The question is which pressure brings the lattice parameter c of In4BiSb3 (I4mm) to 10.33 Å, within 0.03 Å. Calculations with r2SCAN in the unnamed plane-wave code answer it. The set of possible settings is limited to 0, 0.5, 1, 1.5 and 2 GPa.

First setting: 0 GPa. Result: 10.53 Å. So far the result is too high. Since pressure usually shortens the lattice parameters, the next setting is 1 GPa. It gave 10.16 Å. The linear estimate from the last two runs is about 0.54 GPa. The closest setting on offer is 0.5 GPa. The result is 10.32 Å. This matches the target within the tolerance. The search ends here.